## Screening crystals of space group P-4m2 that contain tellurium for a given band gap

Which of 8 crystals of space group P-4m2 that contain tellurium has a band gap of 1.4 eV, within 0.1 eV? The band gap is calculated with PBE in CP2K 2026.2, one candidate at a time. Formation energy for each candidate, from earlier calculations:

```
candidate  formation energy (eV/atom)
MnCdTe2                         -0.48
Cd2TeSe                         -0.53
ZrSnTe4                         -0.32
MgCdTe2                         -0.66
Hg2TeS                          -0.19
Pb2TeSe                         -0.29
CdCoTe2                         -0.18
Hg2TeSe                         -0.18
```

For crystals of space group P-4m2 that contain tellurium, a higher formation energy has mostly gone with a smaller band gap in earlier results. This guides the choice here.

1. Run 1: ZrSnTe4, with a band gap of 0.0 eV.
2. The value is too low, so the next pick has a lower formation energy. Cd2TeSe, with -0.53 eV/atom, gives 0.4 eV.
3. Result below target. Next candidate MgCdTe2, whose formation energy of -0.66 eV/atom is lower. It gives 1.3 eV.

This crystal meets the target of 1.4 eV. Search ended after three runs.